Search among crystals of 5 elements for a given transverse speed of sound

Question: which of the 13 crystals of 5 elements has a transverse speed of sound of 2.295 km/s, within 0.100 km/s? The transverse speed of sound is calculated with PBEsol in GPAW, one candidate at a time.

Known in advance, the mean atomic mass of every candidate:

```
candidate      structure  mean atomic mass (u)
Be2SiGeAs2P2          P1                  41.3
ZrTiSi2N4O2           P1                  28.3
Ba2AlGaSi2H2          Cm                  53.7
ZnCd3Te2SeS           Pm                  96.1
BaSrZrTiO6         F-43m                  46.0
CaMgInAgSe4          I-4                  75.4
Sr3Ga3Si2GeH3         R3                  50.3
Be2SiSnSb2As2         P1                  69.8
ZnAlCdAgS4           I-4                  55.1
SnPbSb2Cl2O4        Amm2                  70.4
KNaTaNbO6           Pmmm                  43.2
CsRbNaYCl6         F-43m                  54.3
Ga2AgAsSeS        C222_1                  72.2
```

Earlier results for crystals of 5 elements show that those with a higher mean atomic mass mostly have a lower transverse speed of sound. This guides the choice among the candidates. For CaMgInAgSe4, the first candidate, the transverse speed of sound is 1.385 km/s. Too low. Next candidate, lower in mean atomic mass: ZnAlCdAgS4 (55.1 u), with 2.320 km/s. The target is 2.295 km/s, and this crystal meets it. Total: two runs.